**Finding a target density among crystals that contain lithium**

Candidates come from a set of 14 crystals that contain lithium, and AM05 calculations in SIESTA 5.4.2 give the density of each in turn until one reaches 3.242 g/cm³, within 0.200 g/cm³.

The following table gives the mean atomic mass of the candidates, known before the search.

| candidate | mean atomic mass (u) |
|---|---|
| LiMoO2 (R-3m) | 33.7 |
| LiAg7 (Fm-3m) | 95.3 |
| SrLi4TeC (R3m) | 36.4 |
| Li2CN2 (I4/mmm) | 10.8 |
| Li2Se3C (P6_3/mcm) | 43.8 |
| LiLaCdP2 (Pmmm) | 64.0 |
| LiYCu2P2 (P-3m1) | 47.5 |
| LiAgF (P2/m) | 44.6 |
| LiGaGe (P6_3mc) | 49.8 |
| Li2SiN2 (I4/mmm) | 14.0 |
| LiBiTe2 (I4_1/amd) | 117.8 |
| CsLi3Br4 (Pm-3m) | 59.2 |
| LiAlSn (half-Heusler) | 50.9 |
| LiZnAs (half-Heusler) | 49.1 |

The search draws on earlier results for crystals that contain lithium, which show that a higher mean atomic mass mostly comes with a higher density.

1. The search begins with LiAlSn. Its density comes out at 3.843 g/cm³.
2. To bring the result down toward the target, we choose a lower mean atomic mass: Li2Se3C with 43.8 u, giving 3.816 g/cm³.
3. The result lies above the target. We move to a lower mean atomic mass and take SrLi4TeC (36.4 u), which yields 3.379 g/cm³.

The search therefore ends with this crystal as the one sought.